# Finding the biaxial strain in the (001) plane at which ReMo4 (C2/m) reaches a target strain normal to the plane

The question is at what biaxial strain in the (001) plane the strain normal to the plane of ReMo4 (C2/m) equals 1.0 %, give or take 0.1 %. Each run is a PBEsol calculation in SIESTA 5.4.2. Only a fixed set of settings can be run here: -1, -0.5, +0.5 and +1 %.

Run one is at +0.5 % and yields -0.5 %. So far the result is too low. We know that a crystal that is stretched in a plane usually gets thinner across it. That points to -0.5 %, which gives 0.5 %. The linear estimate from the last two runs is about -1.00 %. The closest available setting is -1 %, and it gives 1.0 %. That is within the tolerance, so the search stops here.